**Finding the share of Ga replaced by B that gives AlGa2In2Sb5 (C222_1) a chosen density**

The task: find the share of Ga replaced by B at which AlGa2In2Sb5 (C222_1) has a density of 5.450 g/cm³, give or take 0.010 g/cm³. Calculations with PBEsol, run in VASP 6.6.1, will answer it. Keep in mind that runs can only be done at the following settings: 0, 25, 50, 75 and 100 %.

As a first run, we take 75 %. This gives 5.594 g/cm³.

This value is above the target, and one point alone does not show the direction to move. A second run at 100 % gives 5.636 g/cm³.

The last step went the wrong way, so the next run is on the other side, at 50 %. It gives 5.510 g/cm³.

Using a straight line through the two latest results, the estimate is about 26 %. The closest setting we can use is 25 %, and it yields 5.446 g/cm³.

We are now within the tolerance, which ends the search after four runs.